The question is at which pressure the lattice parameter a of NbSiAs (P4/nmm) reaches 3.4741 Å, within 0.0020 Å. We answer it with r2SCAN calculations in the unnamed plane-wave code. We can only run the calculation at a fixed set of settings, namely 0, 2, 4 and 6 GPa.

Our first setting is 0 GPa, and it gives 3.5032 Å. The current value is too high. It is known that pressure usually shortens the lattice parameters. Following that, the next setting is 2 GPa, with a result of 3.4885 Å. Using a straight line through the two latest runs, we'd expect the target at about 4.0 GPa. We run the nearest setting, 4 GPa, and get 3.4747 Å. Since this is within the tolerance of the target value, there is no need for another run.